Calculations with r2SCAN in VASP are used to find the thickness of a film with (11-20) faces that gives TaNbCN (P3m1) a mean nearest-neighbour distance of 2.1375 Å, with a tolerance of 0.0020 Å. Runs are available at 4.5, 6, 7.4 and 8.9 Å and at no intermediate or further settings.

At 7.4 Å, the first calculation gives 2.1305 Å. The first value is under the target. To find which way to go, 6 Å is tried next, which gives 2.1008 Å. Since the last step was in the wrong direction, 8.9 Å on the other side is tried next. The result is 2.1364 Å. This meets the target within the tolerance. The search stops here, with three runs made in total.

The following table gives every run described above, in the order performed.

| thickness (Å) | mean nearest-neighbour distance (Å) |
|---|---|
| 7.4 | 2.1305 |
| 6 | 2.1008 |
| 8.9 | 2.1364 |